The question considered is which of 13 crystals that contain selenium reaches a minimum direct gap of 2.52 eV, with a tolerance of 0.08 eV. The minimum direct gap is computed candidate by candidate, with HSEsol in VASP. Prior to these calculations, all structures had been relaxed using r2SCAN.

The candidates and their known mean atomic mass are as follows.

```
candidate           mean atomic mass (u)
Cd6Te2Se3S (P3m1)                    100
Ga2TeSe2 (P1)                         85
Ge4SnTe2Se3 (I4mm)                    90
MgZn3Se2S2 (P3m1)                     55
Ca3SeO2 (P-3m1)                       39
Zn5Se2S3 (R3m)                        58
AlCdAsSe (R3m)                        73
Cd5TeSe2S2 (I-4m2)                    91
Tl3AsSe3 (R3m)                       132
TiSn3Se8 (R-3m)                       86
Cu3PSe4 (Pmn2_1)                      67
ZnCu2GeSe4 (I-42m)                    73
Zn2BeSeS2 (P3m1)                      47
```

The search draws on a tendency seen in earlier results for crystals that contain selenium, where those with a higher mean atomic mass mostly have a smaller minimum direct gap. Calculated first, Zn2BeSeS2 has a minimum direct gap of 3.02 eV. As the result exceeds the target, the next candidate should have a higher mean atomic mass. Zn5Se2S3, with 58 u, yields 2.50 eV. The search therefore ends with this crystal, having required two runs in total.